**Worked example: which of the crystals of three elements has the wanted maximum zone-centre phonon frequency without LO shift**

Problem: which of 12 crystals of three elements has a maximum zone-centre phonon frequency without LO shift of 489 cm⁻¹, within 10 cm⁻¹? We calculate the maximum zone-centre phonon frequency without LO shift one candidate at a time, with PBE in the unnamed plane-wave code. Earlier calculations provide one number per candidate, the mean nearest-neighbour distance. The table shows them.

| candidate | mean nearest-neighbour distance (Å) |
|---|---|
| HfSnO4 (Cmmm) | 2.096 |
| LiCuS (P6_3/mmc) | 2.439 |
| HfNbC2 (P4/mmm) | 2.277 |
| Ge2Sn3C (P3m1) | 2.452 |
| ZnCuS2 (P3m1) | 2.301 |
| Al5Co2Cu3 (P4/mmm) | 2.520 |
| Zr8CN7 (C2/m) | 2.296 |
| Zn2SeS (R3m) | 2.388 |
| CuAg3O2 (R-3m) | 1.965 |
| Ti2CoSi (F-43m) | 2.607 |
| RbZnF3 (cubic perovskite) | 2.267 |
| ZrNbC2 (P-6m2) | 2.309 |

We can use a trend found in earlier results for crystals of three elements. In these crystals, the maximum zone-centre phonon frequency without LO shift is mostly lower where the mean nearest-neighbour distance is larger. That guides our choice.

The first candidate is Zn2SeS. Its maximum zone-centre phonon frequency without LO shift comes out as 285 cm⁻¹.

That value is too low. A smaller mean nearest-neighbour distance should help, so we try HfSnO4 (2.096 Å). The result is 732 cm⁻¹.

A straight line through the last two results puts the target at a mean nearest-neighbour distance of about 2.255 Å. Of the remaining crystals, RbZnF3 comes nearest, with 2.267 Å. It gives 331 cm⁻¹.

The results so far, together with the rule that guided the search, place the wanted crystal at a mean nearest-neighbour distance between 2.096 Å and 2.267 Å. None of the untried candidates has a mean nearest-neighbour distance in that range. The closest result was that of RbZnF3, at 331 cm⁻¹. The search therefore ends here without a match.